## Screening crystals that contain titanium for a target formation energy

There are 12 crystals that contain titanium. We need one with a formation energy of -0.922 eV/atom within 0.100 eV/atom. Each candidate is run separately with PBE in ABINIT 10.8.3. Mean nearest-neighbour distance for each candidate, known from earlier calculations:

```
candidate,structure,mean nearest-neighbour distance (Å)
Zr3TiC4,Pm-3m,2.32
HfTi3C4,Pm-3m,2.22
Zr2TiSiO8,I-4m2,1.79
TiO2,P6_222,1.82
NaTi2BiO6,C2/m,1.95
TiAg,P4/nmm,2.80
Sr2TiSnO6,I4/m,2.11
TiAlWC,R3m,2.28
TiNb3,Fm-3m,2.85
BaTiO3,Amm2,2.06
Sr2ZrTiO6,P4/mmm,2.16
HfTiGe2O8,I-4m2,1.81
```

The choice follows a trend seen in earlier results. For crystals that contain titanium, those with a larger mean nearest-neighbour distance mostly have a higher formation energy.

First candidate: TiAg. Its formation energy is -0.052 eV/atom. Too high. Next is a crystal with a smaller mean nearest-neighbour distance: Zr3TiC4, at 2.32 Å. It gives -0.859 eV/atom. That matches the target of -0.922 eV/atom. This is the crystal sought.